This section searches 11 crystals that contain lithium for a crystal with a shear modulus of 4 GPa, allowing a deviation of 1 GPa. Calculations with r2SCAN in GPAW are carried out for one candidate after another. The following table summarizes the volume per atom of the candidates, as obtained in earlier calculations.

\begin{tabular}{lrr}
\hline
candidate & structure & volume per atom (Å³) \\
\hline
Li2Ga2SiGe & P-4m2 & 17.23 \\
Li3Sc & Cu3Au type & 21.70 \\
LiAlCd2Te4 & I-42m & 32.54 \\
LiGa2Au & Heusler & 15.83 \\
LiGaHg2Te4 & I-4 & 32.45 \\
Li3SbTe4 & P-43m & 39.39 \\
Li2NiH4 & I4/mmm & 8.39 \\
Li2CuPb & F-43m & 16.39 \\
Li2InAg & Heusler & 16.90 \\
Li6CdCl8 & Fm-3m & 18.64 \\
LiAl & Fd-3m & 16.06 \\
\hline
\end{tabular}

Earlier results for crystals that contain lithium indicate that the volume per atom and the shear modulus mostly move in opposite directions. Candidates with a larger volume per atom are therefore expected to have a lower shear modulus.

The first calculation is made for LiGa2Au and yields 14 GPa. This is too high, so the next candidate should have a larger volume per atom: Li3Sc, with 21.70 Å³. It gives 7 GPa. The value exceeds the target. The next choice is LiGaHg2Te4, which has a larger volume per atom of 32.45 Å³, and the calculation gives 14 GPa. Contrary to the rule of thumb, LiGaHg2Te4 gives a value further from the target. This shows that the volume per atom does not decide the outcome alone, and the search goes on. Because the last result is too high, the search moves to a crystal with a larger volume per atom, namely Li3SbTe4 (39.39 Å³). The result is 3 GPa. This is close enough to the target of 4 GPa, and the search among the crystals ends here.